### Choice of pressure for a required volume per atom in AlBN2 (Pmm2)

The volume per atom of AlBN2 (Pmm2) depends on the pressure. Target: 11.024 Å³, tolerance 0.050 Å³. Each run is an r2SCAN+D3(BJ) calculation in VASP 6.6.1. Runs are possible at 0, 1, 2 and 4 GPa only.

Run 1 at 0 GPa gives 11.631 Å³.

It is known that pressure lowers the volume per atom. The value is too high, so 1 GPa is the next setting. It gives 11.280 Å³.

The last two points, joined by a straight line, hit the target near 1.7 GPa. Next run: 2 GPa. Result: 11.014 Å³.

That meets the target of 11.024 Å³ within the tolerance. No further runs are needed.